Finding the strain along [001] under uniaxial stress that gives ZrHfO4 (P-4m2) a chosen band gap

This section determines the strain along [001] under uniaxial stress that brings the band gap of ZrHfO4 (P-4m2) to 6.32 eV within 0.01 eV. The calculations use HSE06@PBE in GPAW. Before these calculations, we relax the crystal structures with PBE. We can run the calculation only at -1.6, -0.8, 0, +0.8 and +1.6 %.

The first run, at -1.6 %, gives 6.14 eV. The search begins at one end of the available settings. The result lies below the target, which points the search inward. The run with 0 % follows and gives 6.27 eV.

From a linear estimate through the last two points, the target lies at about +0.62 %. At +0.8 %, the closest available setting, the calculation gives 6.30 eV. A straight line through the two latest runs meets the target near +1.33 %. The closest setting on offer is +1.6 %. It returns 6.32 eV. The result is close enough to the target of 6.32 eV, so no further run is needed.